Aim: to find the pressure at which the volume per atom of BaAlGeH (P3m1) reaches 18.718 Å³, within 0.100 Å³. Method: PET-MAD-S 1.6 calculations in UPET. Only the settings 0, 2, 4 and 8 GPa are available for the calculations.

The first run is made at 0 GPa and gives 21.528 Å³. At this stage the result is too high, and pressure lowers the volume per atom. Setting 2 GPa is therefore run next. It gives 20.687 Å³.

The last two runs, joined by a straight line, place the target at about 6.7 GPa. At 8 GPa, the nearest setting available, the result is 18.783 Å³. The result agrees with the target of 18.718 Å³ to within the tolerance, so the search is complete after three runs.